Screening of crystals that contain tantalum with respect to Young's modulus

Among 13 crystals that contain tantalum, the one with a Young's modulus of 305.9 GPa, within 10.0 GPa, was sought. The Young's modulus was calculated for one candidate at a time at the PET-OMat-S level with UPET. For each candidate, the mean nearest-neighbour distance obtained in earlier calculations is summarized in the table below.

| candidate | structure | mean nearest-neighbour distance (Å) |
|---|---|---|
| TaAl6W | Cmmm | 2.713 |
| Ta5VC6 | C2/m | 2.203 |
| Ta2AgSb3 | P-4m2 | 2.870 |
| Ta3WMo3 | R3m | 2.748 |
| Zr2TaCo3 | Cm | 2.459 |
| Ta3Nb3PN5 | C2 | 2.223 |
| TaMnAl10 | P312 | 2.719 |
| Ti2Ta4NbVB8 | C2/m | 2.250 |
| Ta3VWC5 | R3m | 2.185 |
| Ta2NbMoP4 | P3m1 | 2.517 |
| Ta3Si2Ge4 | C2 | 2.635 |
| Ta2Nb2CN3 | P4/mmm | 2.222 |
| TaGaCd2As4 | Pmm2 | 2.520 |

Earlier results for crystals that contain tantalum show that those with a larger mean nearest-neighbour distance mostly have a lower Young's modulus. This trend was used to guide the choice of candidates.

For Ta2AgSb3, the first candidate, the Young's modulus was calculated as 149.5 GPa. The value being below the target, the next candidate was TaGaCd2As4, which has a smaller mean nearest-neighbour distance (2.520 Å). It gave 38.1 GPa. The result for TaGaCd2As4 moved away from the target, contrary to the rule of thumb, which indicates that the mean nearest-neighbour distance is not the only factor. The search was nevertheless continued. As the value was too low, Ta3VWC5 was taken next because of its smaller mean nearest-neighbour distance of 2.185 Å. A value of 445.9 GPa was obtained. Fitting a straight line to the last two results pointed to a mean nearest-neighbour distance of about 2.300 Å. Next was Ti2Ta4NbVB8, with 2.250 Å, the nearest available. Result: 305.1 GPa. With this value, the crystal sought was found, and no further candidates were examined.